Which of 12 crystals of space group R3m reaches an effective electron mass of 0.10 mₑ within 0.01 mₑ? We answer this by calculating each candidate in turn with PBE+D3 in CP2K 2026.2. The crystal structures stem from an earlier PBE relaxation.

The following table collects the minimum direct gap of the candidates, taken from earlier calculations.

| candidate | minimum direct gap (eV) |
|---|---|
| Al5As4P | 1.9 |
| LiGaAsI | 0.7 |
| Mg5SeS4 | 2.5 |
| Si4SnC5 | 2.7 |
| Zn5SeS4 | 1.5 |
| Si7SnC8 | 2.2 |
| Sn4SeS7 | 1.0 |
| Mg2Zn5Te6S | 0.7 |
| Ge2SiN4 | 1.9 |
| Cd5SeS4 | 0.7 |
| Al4AsP3 | 2.3 |
| Li2ZnCdP2 | 0.8 |

Earlier work on crystals of space group R3m shows the effective electron mass mostly rising together with the minimum direct gap, so candidates with a larger minimum direct gap are expected to have a larger effective electron mass.

For Al4AsP3, the first candidate, we obtain an effective electron mass of 0.33 mₑ.

Too high. The next candidate, Li2ZnCdP2, has a smaller minimum direct gap (0.8 eV) and yields 0.09 mₑ.

With this result the search finds its crystal and stops after two runs.